This study searches 13 crystals that contain cadmium for a band gap of 1.240 eV within 0.100 eV. Each candidate is evaluated in turn with PBE+D3(BJ) as implemented in GPAW. The calculations employ structures relaxed in advance with r2SCAN.

Known values of the mean atomic mass for all candidates are summarised as follows.

```
candidate      structure  mean atomic mass (u)
Mg3CdS4               Cm                  39.2
Cd2TeSe             P3m1                 107.8
Cd4TeSe2S             Cm                  95.9
MgCdSe2              R3m                  73.7
Zn4Cd2SnPbTe8         Pm                 114.6
Cd2TeSe               Cm                 107.8
CaCdC2O6          P2_1/c                  27.3
MgZn2CdO4             C2                  41.4
Cd3TeSeS            Imm2                  96.0
MgCd2Te3           I-4m2                 105.3
Zn3CdHg2Se6           Cm                  98.6
ZnCdSi2O6             R3                  33.0
CdAs2             I4_122                  87.4
```

In the case of crystals that contain cadmium, earlier work shows that a higher mean atomic mass is largely associated with a smaller band gap, and the search is steered accordingly.

1. We begin with Mg3CdS4, for which the band gap is 2.652 eV.
2. With the value too high, a higher mean atomic mass is sought, and MgCdSe2 (73.7 u) is selected. It returns 1.300 eV.

This crystal therefore meets the criterion of 1.240 eV, and the search concludes after two runs.